Task: find the pressure at which the maximum zone-centre phonon frequency without LO shift of HfB2 (P6/mmm) reaches 820.8 cm⁻¹ within 4.0 cm⁻¹, using PET-OMAD-S calculations in UPET. The calculations can be run at 0, 4, 8, 12 and 16 GPa and at no other setting.

The run at 0 GPa comes out at 762.4 cm⁻¹. With the extreme setting the value is too low, which leaves settings on one side only. 8 GPa comes next and gives 800.7 cm⁻¹.

Drawing a straight line through the last two results gives roughly 12.2 GPa. The closest setting, 12 GPa, yields 819.3 cm⁻¹. This lies within the tolerance. Done after three runs.